WN (WC type): setting the Fermi velocity by strain along [0001] under uniaxial stress

At which strain along [0001] under uniaxial stress does the Fermi velocity of WN (WC type) reach 6.790 ×10⁵ m/s, within 0.002 ×10⁵ m/s? We answer this with r2SCAN-L calculations in VASP 6.6.1. Runs are restricted to 0, +1.5, +3 and +4.5 %, and no other settings can be requested.

At 0 %, the calculation gives 6.797 ×10⁵ m/s. +1.5 % is tried next and gives 6.785 ×10⁵ m/s. It was the only direction left, because the first run used an extreme setting and its value was too high. The search ends without a match. The target of 6.790 ×10⁵ m/s falls between the results of the neighbouring settings 0 % and +1.5 %, and both miss it by more than the tolerance. +1.5 % comes closest, at 6.785 ×10⁵ m/s. Linear interpolation puts the target near +0.9 %.